Take 12 films with (010) faces. We look for a maximum atomic spin moment of 0.77 μB, with a tolerance of 0.10 μB. We calculate one crystal after another with PBE in VASP.

The table below lists the mean nearest-neighbour distance for each candidate. These values come from earlier calculations.

```
candidate	crystal structure	film	mean nearest-neighbour distance (Å)
TiTaO4(010)	Cmmm	13.6 Å	1.9793
Na2MnCl4(010)	Pbam	18.1 Å	2.5930
Fe3Co(010)	Cmmm	6.0 Å	2.4307
MgZn2CuO4(010)	–	8 Å, Cu at the surface	1.8873
MnReW2(010)	–	9 Å, Mn at the surface	2.6364
HfVO4(010)	Cmmm	10.0 Å	1.9508
FeNiB2(010)	Amm2	8.8 Å	1.9341
Fe3Pd(010)	Cmmm	4.2 Å	2.4677
CoNi3Pd2(010)	Amm2	5.6 Å	2.4547
CoNi2Ge3(010)	–	10 Å, Co at the surface	2.3780
Co2Rh(010)	Immm	5.4 Å	2.5155
CoAs(010)	Pnma	3.5 Å	2.3273
```

We can lean on earlier results for films with (010) faces. In those, the maximum atomic spin moment is mostly larger where the mean nearest-neighbour distance is larger. So we pick candidates with that in mind.

1. The first candidate is Na2MnCl4(010). Its maximum atomic spin moment comes out at 4.46 μB.
2. Above target. We go to MgZn2CuO4(010), with its smaller mean nearest-neighbour distance of 1.8873 Å, and get 0.23 μB.
3. Use the last two results for a linear estimate. It gives a mean nearest-neighbour distance near 1.9774 Å. The best match left is TiTaO4(010), at 1.9793 Å, which gives 0.57 μB.
4. Too low. We move to CoAs(010), whose mean nearest-neighbour distance is larger at 2.3273 Å. That gives 0.00 μB.
5. The result for CoAs(010) moved away from the target. That goes against the rule of thumb. So the mean nearest-neighbour distance is not all that matters. We fell short. So we pick Co2Rh(010), which has a larger mean nearest-neighbour distance of 2.5155 Å. The result is 1.94 μB.
6. Draw a straight line through the last two results. It puts the target at a mean nearest-neighbour distance of about 2.4020 Å. Of the crystals left, CoNi2Ge3(010) comes nearest, at 2.3780 Å. It gives 0.70 μB.

That result falls inside the tolerance. The search ends here with this crystal, after six runs.